**Matching a required band gap within crystals of three elements**

Among 12 crystals of three elements, the aim is to find one whose band gap equals 4.588 eV to within 0.100 eV. Candidates are calculated one after another with MS2 in GPAW 26.7.0. The crystal structures used in these calculations had previously been relaxed with PBEsol. The following table gives the known mean atomic mass of every candidate.

```
candidate  structure  mean atomic mass (u)
LiAg2Ge      Heusler                    74
ZrHfS4        P4/nbm                    66
Au2PtSn      Heusler                   177
ZrMnF6         Fm-3m                    33
Li4GeO4         Cmcm                    18
TiAl2Ru3       P-3m1                    68
LiScAl6        Fm-3m                    27
K3NaH4         Pm-3m                    18
LaFeO3          R-3c                    49
NbInO4         P-4m2                    45
HfFeGe         P-62m                   102
Ga3AsP2        I-4m2                    58
```

Within crystals of three elements, earlier results link a higher mean atomic mass to a smaller value of band gap in most cases. The candidates are chosen accordingly. The calculation for NbInO4, taken first, yields 2.299 eV. To raise the value, the next candidate is Li4GeO4, with a lower mean atomic mass of 18 u. Its result is 4.633 eV. The crystal therefore meets the requirement, and no further candidate is examined.